Goal: the pressure at which the lattice parameter a of ZrO2 (fluorite) reaches 5.0927 Å, within 0.0040 Å. Calculations use rigid-ion Morse in LAMMPS. The available settings are 0, 4, 8, 12 and 16 GPa. No others can be run.

Run 1, at 12 GPa: 5.0321 Å.

Pressure usually shortens the lattice parameters. The value so far is too low. So 4 GPa is tried next. It gives 5.0712 Å.

By a straight line through the last two results, the target lies near −0.4 GPa. 0 GPa is the closest setting available. It yields 5.0928 Å.

The target was 5.0927 Å. This result is within the tolerance. No further runs are needed.